Using the unnamed code with rVV10, we calculate the bulk modulus of 12 crystals of space group P6_3mc one at a time, until one reaches 36.3 GPa within 1.0 GPa.

Known values of the mean nearest-neighbour distance, taken from earlier calculations, are given for all candidates in the table.

```
candidate  mean nearest-neighbour distance (Å)
GaInSe2                                   2.61
NiSe2                                     2.43
ZnPbTe2                                   2.80
NiS2                                      2.29
MoTeSe                                    2.64
In2SeS                                    2.63
ZnPbS2                                    2.49
WTeSe                                     2.65
TiSeS                                     2.48
CdI2                                      3.04
GaInS2                                    2.47
NiO2                                      1.90
```

Earlier results for crystals of space group P6_3mc show that those with a larger mean nearest-neighbour distance mostly have a lower bulk modulus. This guides the choice of candidates.

1. Starting from CdI2, the calculated bulk modulus is 20.4 GPa.
2. Since the result falls short, the next pick has a smaller mean nearest-neighbour distance: ZnPbTe2 at 2.80 Å, yielding 31.6 GPa.
3. The linear estimate from the last two results is a mean nearest-neighbour distance of about 2.70 Å. WTeSe, with 2.65 Å, is nearest among those left and gives 46.6 GPa.

A mean nearest-neighbour distance between 2.65 Å and 2.80 Å is what the results so far and the search rule ask for. None of the untried candidates has one, so the search closes without a hit. The nearest value was 31.6 GPa, for ZnPbTe2.